# Screening crystals of space group I4/mmm for a crystal with a given density

Using r2SCAN in the unnamed code, we compute the density of 11 crystals of space group I4/mmm one by one until a candidate reaches 7.719 g/cm³ within 0.700 g/cm³. For every candidate, the mean atomic mass is already known and appears in the table below.

| candidate | mean atomic mass (u) |
|---|---|
| Nb | 92.91 |
| Ca | 40.08 |
| Y | 88.91 |
| TiPt8 | 178.72 |
| Os | 190.23 |
| AlAu2 | 140.31 |
| LuRu2Si2 | 86.66 |
| Ti2Ag | 67.87 |
| Fe | 55.84 |
| H | 1.01 |
| As | 74.92 |

We select candidates using earlier results for crystals of space group I4/mmm, in which a higher mean atomic mass mostly accompanies a higher density.

H comes first, with a calculated density of 0.107 g/cm³. The result lies below the target, which points to Ti2Ag with its higher mean atomic mass of 67.87 u. It yields 6.592 g/cm³. From a straight line through the two most recent results, the target corresponds to a mean atomic mass of about 79.49 u. The closest remaining crystal is As (74.92 u), with a result of 6.236 g/cm³. As departs from the expected trend and moves the value away from the target. Other factors than the mean atomic mass play a role, and the search continues. To bring the value up, we move to Y, which has a higher mean atomic mass (88.91 u). Its result is 4.489 g/cm³. Contrary to the rule of thumb, Y takes the value further from the target. The mean atomic mass evidently does not decide the outcome alone, and the search goes on. Since the result is too low, the next candidate has a higher mean atomic mass. Nb (92.91 u) gives 8.404 g/cm³. The value matches the target of 7.719 g/cm³ within the tolerance, so this crystal ends the search after five runs.